The question is which of 8 films that contain selenium reaches an ionisation energy of 6.8 eV, with a tolerance of 0.1 eV. Candidates are calculated individually with HISS+SOC in the unnamed code. All structures had previously been relaxed with HSE06.

The following values of the band gap come from earlier calculations on the candidates.

```
candidate	crystal structure	film	band gap (eV)
SrAgBiSe3(010)	P2_1/m	6.3 Å	1.25
Ag2SnTe2Se(010)	Cmc2_1	13.4 Å	1.09
Zn4CdTeSe4(11-20)	R3m	4.1 Å	3.51
Ag2SnSeS2(100)	Cmc2_1	6.1 Å	3.08
Mg2ZnSe2S(100)	Cmc2_1	6.2 Å	3.91
GaCdSbSe(11-20)	R3m	10.8 Å	1.85
ScInSe2(11-20)	R3m	5.7 Å	1.81
Bi2SeO6(110)	Ccce	8.0 Å	4.22
```

The choice is guided by earlier results for films that contain selenium: a higher ionisation energy is mostly found where the band gap is larger.

For the first candidate, Bi2SeO6(110), the ionisation energy comes out as 8.1 eV. To bring the value down, Ag2SnSeS2(100) is calculated next, with a smaller band gap of 3.08 eV. It yields 6.8 eV. With this result the target of 6.8 eV is met, and the search stops after two runs.